Our target is a longitudinal speed of sound of 6.39 km/s, with a tolerance of 0.10 km/s. The candidates are 11 crystals that contain phosphorus. We compute their longitudinal speeds of sound one by one with PBEsol in VASP 6.6.1.

The following table lists the mean atomic mass of each candidate, which is known beforehand.

| candidate | structure | mean atomic mass (u) |
|---|---|---|
| Ca3BPO3 | P6_3/mmc | 26.3 |
| Al3Sb2P | I-4m2 | 59.2 |
| AlIn2Sb2P | I-4m2 | 88.5 |
| AlGaIn3P5 | Imm2 | 59.6 |
| Al2In2As3P | Amm2 | 67.4 |
| In2BAs2P | I-4m2 | 70.2 |
| Mg3PCl3 | Pm-3m | 30.0 |
| AlIn5As4P2 | Pmm2 | 80.2 |
| Ga3InP4 | I-42m | 56.0 |
| AlGaIn2P4 | P3m1 | 56.3 |
| Li3P | P6_3/mmc | 12.9 |

Earlier results for crystals that contain phosphorus show a trend. Those with a higher mean atomic mass mostly have a lower longitudinal speed of sound. We use this to guide the choice.

1. The search begins with AlGaIn3P5, which gives 5.39 km/s.
2. The last result lies below the target. We pick Ca3BPO3, since its mean atomic mass of 26.3 u is lower. Its result is 6.99 km/s.
3. A straight line through the last two results puts the target at a mean atomic mass of about 38.8 u. Of the remaining crystals, Mg3PCl3 comes nearest, with 30.0 u. It gives 6.54 km/s.
4. We are above the target. We therefore move to a higher mean atomic mass. The candidate Ga3InP4 has 56.0 u and gives 5.69 km/s.

Consider the range that the search rule and the earlier results allow. The wanted mean atomic mass lies between 30.0 u and 56.0 u. We check the untried candidates against this range. None of them falls inside it. The best result remains 6.54 km/s, obtained for Mg3PCl3.